### Screening crystals of space group I4/mmm for a target formation energy

Among 10 crystals of space group I4/mmm, we look for one whose formation energy is -0.68 eV/atom, give or take 0.10 eV/atom, using LDA in SIESTA 5.4.2 to calculate one candidate after another. Earlier calculations give the mean nearest-neighbour distance of each candidate, as listed below.

| candidate | mean nearest-neighbour distance (Å) |
|---|---|
| AlSe | 2.49 |
| Ca2NbO4 | 2.04 |
| TaCo2W2 | 2.55 |
| Ta2O5 | 1.89 |
| NbPd3 | 2.72 |
| Li2MgNb2O7 | 2.00 |
| NbGa3 | 2.65 |
| V2O5 | 1.76 |
| V2Ga | 2.53 |
| Nb2O5 | 1.90 |

Among crystals of space group I4/mmm, a larger mean nearest-neighbour distance has mostly gone with a higher formation energy in earlier results, and the search uses this to pick candidates.

The first candidate is Nb2O5, with a formation energy of -2.82 eV/atom. The value is below the target, so the next choice is AlSe, with a larger mean nearest-neighbour distance of 2.49 Å, and it gives -0.64 eV/atom. This is the crystal the search was looking for, found after two runs.